The density of Zr3Ta2CrC6 (P3m1) as a function of strain along [1-100] under uniaxial stress: locating a target value

The question is at which strain along [1-100] under uniaxial stress the density of Zr3Ta2CrC6 (P3m1) reaches 9.38 g/cm³, within 0.01 g/cm³. We answer it with PBEsol calculations in Quantum ESPRESSO 7.5. For this question, only the settings -3.6, -2.4, -1.2 and 0 % are open to us in the runs.

Run 1 is made at 0 %. Result: 9.27 g/cm³. Known from physics: stretching a crystal usually lowers its density. With the current value too low, the search moves to -2.4 % and obtains 9.38 g/cm³. The target is reached within the tolerance after two runs, and the search is complete.